## Finding the right biaxial strain in the (010) plane for a chosen density in Si2GeO6 (C2)

At which biaxial strain in the (010) plane does the density of Si2GeO6 (C2) reach 3.10 g/cm³, give or take 0.01 g/cm³? Calculations with PET-OMAD-S in UPET 0.3.1 can answer that. The possible settings are 0, +1.2, +2.4 and +3.6 %. Runs at other values are not an option.

The search opens at 0 %, with a result of 3.17 g/cm³.

With the current value too high, we can use a simple physical fact. Stretching a crystal usually lowers its density. Following this, the search moves to +1.2 % and obtains 3.10 g/cm³.

This meets the target of 3.10 g/cm³ within the tolerance, so no further runs are needed. In all, the search took two runs.